In this section I try to find which of 14 indium-doped crystals has a substitution energy of 6.222 eV to within 0.200 eV, calculating the substitution energy of one candidate after another with SevenNet-l3i5+D3(BJ) in SevenNet. For each of the candidates, the change in volume per atom had already been calculated previously, and the values are listed below.

| candidate | crystal structure | defect | change in volume (%) |
|---|---|---|---|
| GaAs | zinc blende | In-doped, cell of 54 atoms | 0.861 |
| SnSe2 | CdI2 type | In-doped, cell of 27 atoms | −0.869 |
| Cd3Hg3Te4Se2 | P3m1 | In-doped, cell of 36 atoms | 0.387 |
| HgCdTe2 | R3m | In-doped, cell of 28 atoms | 0.118 |
| Hf2TeSeS2 | Pm | In-doped, cell of 24 atoms | 0.709 |
| HfSiO4 | I4_1/amd | In-doped, cell of 36 atoms | 1.149 |
| CdCu2SiSe4 | I-4 | In-doped, cell of 32 atoms | 0.212 |
| Si5GeN8 | Pm | In-doped, cell of 28 atoms | 5.820 |
| Si3Ge2SnN8 | C2 | In-doped, cell of 28 atoms | 4.880 |
| GeSnO4 | P-42_1m | In-doped, cell of 24 atoms | 1.013 |
| HfTiS4 | P3m1 | In-doped, cell of 24 atoms | 2.717 |
| ZrHfGe2O8 | I-4m2 | In-doped, cell of 36 atoms | 2.835 |
| La2MgGeO6 | R-3 | In-doped, cell of 40 atoms | 3.595 |
| ScAlO3 | R32 | In-doped, cell of 40 atoms | 2.598 |

Previous results for indium-doped crystals reveal a tendency for a larger change in volume per atom to accompany a higher substitution energy, and the candidates were chosen with this in mind. The first calculation was done for In-doped HgCdTe2, and the result is −0.335 eV. Because the last result is too low, In-doped Si3Ge2SnN8 was taken next, as its change in volume per atom of 4.880 % is larger, and the calculation gives 4.489 eV. This is too low, so the next candidate should have a larger change in volume per atom: In-doped Si5GeN8, with a change in volume per atom of 5.820 %, which gives 6.329 eV. As this falls within the allowed deviation from 6.222 eV, this crystal is the one that was sought, and the search stopped here.